The task is to find which of 12 crystals that contain sodium has a mean nearest-neighbour distance of 2.909 Å, within 0.040 Å. The mean nearest-neighbour distance is calculated for one candidate at a time with PET-OMAD-S+D3(BJ) in UPET 0.3.1.

Each candidate's mean atomic mass is available in advance and appears in the table below.

| candidate | structure | mean atomic mass (u) |
|---|---|---|
| Na2Li2VInO6 | Cm | 26.80 |
| NaF | rock salt | 20.99 |
| NaPTeSe | P3m1 | 65.13 |
| Cs2NaLaBr2Cl4 | P4/mmm | 72.93 |
| NaTaSeS | P-6m2 | 78.74 |
| NaVSeS | P-6m2 | 46.24 |
| NaLi2Sb | Heusler | 39.66 |
| Na3VO4 | I-42m | 22.99 |
| NaLiCl2 | P4/mmm | 25.21 |
| Na3TeF | Pm-3m | 43.11 |
| NaCoO2 | R-3m | 28.48 |
| Cs2NaInCl6 | Fm-3m | 61.63 |

Earlier results for crystals that contain sodium show that those with a higher mean atomic mass mostly have a larger mean nearest-neighbour distance. The search uses this to choose the next candidate.

1. Calculation of NaVSeS comes first and gives 2.483 Å.
2. With the value too low, Cs2NaLaBr2Cl4 follows, with a higher mean atomic mass of 72.93 u. It yields 2.885 Å.

The result is close enough to the target, and the search stops at this crystal.